# On the strain along [001] under uniaxial stress required for a given band gap of Mg2C (antifluorite)

For Mg2C (antifluorite), the strain along [001] under uniaxial stress is sought at which the band gap comes to 1.054 eV, within 0.009 eV. Each run is a calculation with r2SCAN+D4 in VASP 6.6.1. The set of settings at which calculations were possible is limited to -3.6, -2.4, -1.2 and 0 %.

The first calculation, at 0 %, gives 1.113 eV.

A value that is too high at an extreme setting leaves only one direction open. Accordingly, -1.2 % was examined next, and it gave 1.052 eV.

This lies within the tolerance around the target of 1.054 eV, and the search ends after two runs.